Which biaxial strain in the (0001) plane gives B (R-3m) a density of 2.636 g/cm³, within 0.007 g/cm³, is the question here, and calculations with r2SCAN+rVV10 in VASP settle it. We restrict the runs to -3, -2, -1 and 0 %, and no intermediate settings are computed.

Starting at 0 %, we find 2.489 g/cm³. The value so far is too low. Since stretching a crystal usually lowers its density, the search moves to -1 %, which gives 2.536 g/cm³.

A straight line through the last two runs reaches the target at about -3.1 %. The nearest available setting is -3 %, and it gives 2.634 g/cm³. This is within the tolerance of the target value, so the search ends.